The task is to find the share of Mg replaced by Sb that brings the lattice parameter c of Mg2PN3 (Cmc2_1) to 4.75 Å within 0.01 Å. I use PET-OMat-S+D3(BJ) in UPET 0.3.1 for each run. The settings available to me are 0, 6.25, 12.5 and 25 %, and nothing in between.

Starting at 12.5 %, I get 4.81 Å. The value is above the target. To learn which direction lowers it, I run a second point at 25 % and get 4.94 Å.

The straight line through the last two runs crosses the target at about 6.7 %. I therefore calculate at 6.25 %, the nearest setting, which yields 4.75 Å. This is within the tolerance, so the search ends here after three runs.